### Searching crystals that contain chlorine for a wanted maximum zone-centre phonon frequency without LO shift

The question here is which of 9 crystals that contain chlorine reaches a maximum zone-centre phonon frequency without LO shift of 170.57 cm⁻¹, give or take 4.00 cm⁻¹. We calculated the maximum zone-centre phonon frequency without LO shift one candidate at a time, using PW91 in SIESTA. Here are the mean nearest-neighbour distances of all the candidates, as found in earlier calculations.

| candidate | mean nearest-neighbour distance (Å) |
|---|---|
| Na3CuCl4 (P-43m) | 2.49 |
| CuCl (wurtzite) | 2.36 |
| Na3BrCl2 (P-6m2) | 2.89 |
| Sc2PCl3 (P4/mmm) | 2.54 |
| ZnCdAsCl (P-6m2) | 2.69 |
| MgCdAsCl (P-6m2) | 2.68 |
| CsClO4 (F-43m) | 1.80 |
| RbAgCl2 (P-3m1) | 2.96 |
| KAgCl2 (P-3m1) | 2.92 |

Earlier results for crystals that contain chlorine show that those with a larger mean nearest-neighbour distance mostly have a lower maximum zone-centre phonon frequency without LO shift. We used this to guide which candidate to try.

For MgCdAsCl, our first candidate, we get a maximum zone-centre phonon frequency without LO shift of 223.11 cm⁻¹.

Since this is too high, the next candidate should have a larger mean nearest-neighbour distance. We chose ZnCdAsCl (2.69 Å) and got 226.07 cm⁻¹.

Against our rule of thumb, ZnCdAsCl ends up further from the target. This shows that the mean nearest-neighbour distance is not the only thing that counts, so we continued the search. Since the value is too high, the search moves to a larger mean nearest-neighbour distance. For Na3BrCl2, with 2.89 Å, 241.18 cm⁻¹ is obtained.

This goes against the rule of thumb: Na3BrCl2 takes us further from the target. Clearly the mean nearest-neighbour distance does not decide everything, so we continued. To bring the value down, we pick RbAgCl2, whose mean nearest-neighbour distance of 2.96 Å is larger. This yields 170.87 cm⁻¹.

This crystal fits the target of 170.57 cm⁻¹, and the search ends after four runs.